This search covers 11 crystals that contain arsenic. The goal is a maximum zone-centre phonon frequency without LO shift of 320 cm⁻¹ within 10 cm⁻¹, and we calculate candidates one at a time using PBE+D3(BJ) in CP2K. Below is the mean nearest-neighbour distance of each candidate, as found in earlier calculations.

| candidate | structure | mean nearest-neighbour distance (Å) |
|---|---|---|
| Al4Sb3As | Amm2 | 2.57 |
| In2AsP | Pmn2_1 | 2.58 |
| Al3SbAs2 | I-4m2 | 2.50 |
| InBSbAs | R3m | 2.28 |
| In2AsN | P-4m2 | 2.34 |
| In5As4P | I-4 | 2.61 |
| Al3As2P | P3m1 | 2.41 |
| AlAsO4 | P3_221 | 1.72 |
| GaIn2AsP2 | Imm2 | 2.45 |
| Al4As3P | P-4m2 | 2.43 |
| AlGa2As3 | P3m1 | 2.46 |

Among crystals that contain arsenic, a larger mean nearest-neighbour distance has mostly gone with a lower maximum zone-centre phonon frequency without LO shift in earlier results. We use that to guide the choice.

The search begins with In5As4P. Its maximum zone-centre phonon frequency without LO shift is 304 cm⁻¹.

Too low a value calls for a smaller mean nearest-neighbour distance. The candidate Al4Sb3As, with 2.57 Å, is calculated next and gives 354 cm⁻¹.

Being too high, this points towards a larger mean nearest-neighbour distance. The candidate In2AsP, with a mean nearest-neighbour distance of 2.58 Å, gives 316 cm⁻¹.

We have our answer: In2AsP, with 316 cm⁻¹. That took three runs.